The question here is at which biaxial strain in the (110) plane the in-plane stress of LaMg (CsCl type) reaches -0.8 GPa, within 0.1 GPa, and we answer it with PBE calculations in VASP. The calculations can only be carried out at -1, -0.5, +0.5 and +1 %, so the answer has to come from among these settings.

Starting from -0.5 %, the result is -0.4 GPa.

Our current value is too high. Physics points the way here: more stretching needs more tensile stress. Following that, we moved to -1 % and obtained -0.8 GPa.

That is close enough to the target of -0.8 GPa, and no further runs are needed.